The aim is to find the strain along [100] under uniaxial stress at which the mean nearest-neighbour distance of Ni2Si (Pnma) reaches 2.295 Å, to within 0.001 Å. The mean nearest-neighbour distance is calculated with PBEsol in VASP. Calculations are available only at the following settings: 0, +1, +2 and +3 %.

Starting at 0 %, the result is 2.302 Å. The search proceeds to +1 % and obtains 2.300 Å. This follows from the first run, made at the edge of the range, having returned too high a value, which left only one side to explore. On a straight line through the two latest runs, the target falls at about +3.5 %. At +3 %, the nearest setting, the value is 2.291 Å. A linear estimate based on the last two runs gives about +2.1 %. Taking the nearest available setting, +2 %, the result is 2.295 Å. As this falls within the tolerance, the search is complete.

The following table gives each of these runs in turn, in the order in which they were carried out.

```json
[
  {"strain (%)": 0, "mean nearest-neighbour distance (Å)": 2.302},
  {"strain (%)": 1, "mean nearest-neighbour distance (Å)": 2.300},
  {"strain (%)": 3, "mean nearest-neighbour distance (Å)": 2.291},
  {"strain (%)": 2, "mean nearest-neighbour distance (Å)": 2.295}
]
```